Screening crystals of space group P-4m2 for a set band gap

Which of 12 crystals of space group P-4m2 has a band gap of 1.5 eV, within 0.1 eV? We calculate the band gap of one candidate at a time with G0W0@PBE in VASP. The structures come from an earlier relaxation with PBEsol. We already know the mean atomic mass for all candidates. Here are the values.

| candidate | mean atomic mass (u) |
|---|---|
| ZnPbTe2 | 132 |
| MgZnS2 | 38 |
| MgZnTe2 | 86 |
| TaAlO4 | 45 |
| MgZnSe2 | 62 |
| ZrHfTi2O8 | 41 |
| MgCdS2 | 50 |
| HfSn3O8 | 55 |
| MgZnO2 | 30 |
| Al3GaSb4 | 80 |
| GaBAs2 | 58 |
| ZrSO | 46 |

For crystals of space group P-4m2, earlier results link the two properties in opposite directions: where the mean atomic mass is higher, the band gap is mostly smaller. That pattern steers the search.

MgZnSe2 goes first, with a band gap of 3.1 eV.

Too high. We turn to MgZnTe2, whose mean atomic mass is higher at 86 u, and obtain 2.6 eV.

To bring the value down, we try ZnPbTe2, with a mean atomic mass of 132 u, which is higher. It returns 0.7 eV.

For a crystal that meets the target of 1.5 eV, the results and the search rule call for a mean atomic mass from 86 u to 132 u. That is where the search stops, because no untried candidate falls in the range. The closest value so far, 0.7 eV, belongs to ZnPbTe2.